PbTe (Cmcm) and share of Te replaced by Se: a step-by-step search for a wanted lattice parameter b

Our question is at what share of Te replaced by Se the lattice parameter b of PbTe (Cmcm) reaches 7.7796 Å, allowing a tolerance of 0.0200 Å. To answer it, we run calculations with r2SCAN in GPAW. Only 0, 12.5, 50, 75 and 100 % are available as settings for the runs, and any answer must be chosen from among them.

At 50 %, the starting point of the search, the result is 7.6119 Å. The value is below the target. Since one run does not show the direction, we try 75 % next and get 7.4987 Å. A straight line through the last two runs reaches the target at about 13 %. The nearest setting available is 12.5 %, and it gives 7.7904 Å. That result is close enough to the target, 7.7796 Å, and the search ends after three runs.